### A crystal with a given minimum direct gap among crystals of space group Pnma

Among 9 crystals of space group Pnma, one with a minimum direct gap of 1.119 eV (tolerance 0.100 eV) is sought. Each candidate is calculated in turn with rVV10 in the unnamed plane-wave code.

From earlier calculations, the candidates have the following mean nearest-neighbour distances.

```
candidate  mean nearest-neighbour distance (Å)
BiTeBr                                   3.074
BiBrO                                    2.510
TeH4CN2                                  1.204
H4CSN2                                   1.152
BiSBr                                    2.806
CO2                                      1.172
SnSO4                                    1.647
BiSeBr                                   2.907
As2Se3                                   2.505
```

The choice is guided by earlier results for crystals of space group Pnma: a larger mean nearest-neighbour distance mostly means a smaller minimum direct gap. First: BiSeBr, giving 1.441 eV. Above the target, so a larger mean nearest-neighbour distance is needed: BiTeBr, at 3.074 Å, gives 1.151 eV. This matches 1.119 eV within the tolerance, so this crystal is the one looked for.